Calculations with SevenNet-l3i5+D3(BJ) in SevenNet 0.13.0 are run on one candidate at a time to find which of 14 films with (11-20) faces has a surface energy of 0.50 J/m², within 0.05 J/m².

Earlier calculations give the mean nearest-neighbour distance of each candidate, and these values are listed in the following table.

| candidate | crystal structure | film | mean nearest-neighbour distance (Å) |
|---|---|---|---|
| ZrZnO3(11-20) | R3c | 7.9 Å | 1.994 |
| MgZnO2(11-20) | R-3m | 6.1 Å | 2.020 |
| Al2O3(11-20) | R-3 | 4.8 Å | 1.753 |
| KBiS2(11-20) | R-3m | 10.2 Å | 2.808 |
| GaInAsP(11-20) | R3m | 6.2 Å | 2.424 |
| CdS(11-20) | wurtzite | 10.5 Å | 2.506 |
| ScInCdO4(11-20) | R3m | 6.8 Å | 2.088 |
| MgSiO3(11-20) | R3c | 4.8 Å | 1.785 |
| InN(11-20) | wurtzite | 9.0 Å | 2.130 |
| Mg2SeS(11-20) | R3m | 8.3 Å | 2.424 |
| YAlO3(11-20) | R-3c | 10.5 Å | 1.942 |
| InCuO2(11-20) | P6_3/mmc | 8.3 Å | 1.909 |
| GaInS3(11-20) | R3c | 9.5 Å | 2.326 |
| MgZnSe2(11-20) | R3m | 6.1 Å | 2.442 |

Earlier results for films with (11-20) faces show that those with a larger mean nearest-neighbour distance mostly have a lower surface energy, and this guided the choice of candidates. Calculating Al2O3(11-20) first yields a surface energy of 1.76 J/m². The result is too high. A crystal with a larger mean nearest-neighbour distance is chosen next, namely MgZnSe2(11-20), with 2.442 Å, and the calculation gives 0.66 J/m². According to a linear estimate based on the last two results, a mean nearest-neighbour distance of about 2.542 Å should meet the target. Of the remaining candidates, CdS(11-20) lies closest at 2.506 Å, and the calculation returns 0.51 J/m². This crystal is therefore the one the search was looking for, found after three runs.